Calculations with PET-MAD-S 1.6 in UPET seek the biaxial strain in the (010) plane at which the volume per atom of Ga2B3N5 (Cm) equals 7.97 Å³, within 0.02 Å³. Calculations are available only at -1.5, -0.75, 0, +0.75 and +1.5 %.

The first run, at 0 %, gives 7.81 Å³. The last result was too low. In general, stretching a crystal usually gives it more volume. This led to +1.5 % as the next setting, with a result of 8.00 Å³. The target lies between the results at 0 % and +1.5 %. The next run is at +0.75 %, between the two. It gives 7.91 Å³. The results for +0.75 % and +1.5 % lie on either side of the target of 7.97 Å³. These two settings are neighbours, so no setting between them is available. Neither result is within the tolerance. The nearer one is +1.5 %, at 8.00 Å³. A straight line between them gives about +1.25 %.